Among 9 crystals of space group Cmmm, a crystal with a transverse speed of sound of 3.8 km/s, within 0.1 km/s, was sought. The transverse speed of sound was calculated for one candidate at a time with MACE-MPA-0 in MACE 0.3.16. Each candidate is listed below with its mean atomic mass, which was available before the search.

```
candidate	mean atomic mass (u)
Hf3NbO8	63.0
VGeO4	31.3
TiWSi4	57.3
Y4TeSeO4	62.6
LaWO4	64.5
NaSrTa2O6	56.9
ZrNb	92.1
SnPb3Te4	156.3
LuWO4	70.5
```

The choice of candidates relied on earlier results for crystals of space group Cmmm, in which the transverse speed of sound is mostly lower where the mean atomic mass is higher. Starting with ZrNb, the transverse speed of sound comes out as 1.7 km/s. Too low. Moving to a lower mean atomic mass, the next candidate is VGeO4 (31.3 u), which yields 3.8 km/s. This crystal is the one sought, and the search ends after two runs.